# Finding a suitable ionisation energy among films with (100) faces

This search looked for a crystal among 8 films with (100) faces with an ionisation energy of 4.5 eV, within 0.1 eV. The ionisation energy was computed one candidate at a time, with PBEsol in VASP. Before the search, the band gap of each candidate was collected from earlier calculations:

\begin{tabular}{lrrr}
\hline
candidate & crystal structure & film & band gap (eV) \\
\hline
Ga2InN3(100) & Cmc2\_1 & 9.9 Å & 1.2 \\
SiGeSn(100) & Ima2 & 8.2 Å, H-capped & 0.9 \\
SnO2(100) & P4\_2/mnm & 11.9 Å & 1.4 \\
Ag5Br2Cl3(100) & Immm & 7.8 Å & 1.0 \\
Ge2Sn(100) & C2/m & 12.6 Å, H-capped & 0.2 \\
CdHgS2(100) & Pmn2\_1 & 6.2 Å & 1.7 \\
Al2In2S5O(100) & C2 & 18.1 Å & 0.9 \\
SiGeO4(100) & P-42\_1m & 8.6 Å & 3.0 \\
\hline
\end{tabular}

Earlier results for films with (100) faces showed that those with a larger band gap mostly had a higher ionisation energy, and this was used to guide the choice of candidates.

1. The first calculation was for CdHgS2(100), and the result was 5.9 eV.
2. The value was too high. The next candidate therefore had a smaller band gap: SiGeSn(100), with 0.9 eV, which gave 4.5 eV.

This crystal was therefore the one sought, found after two runs.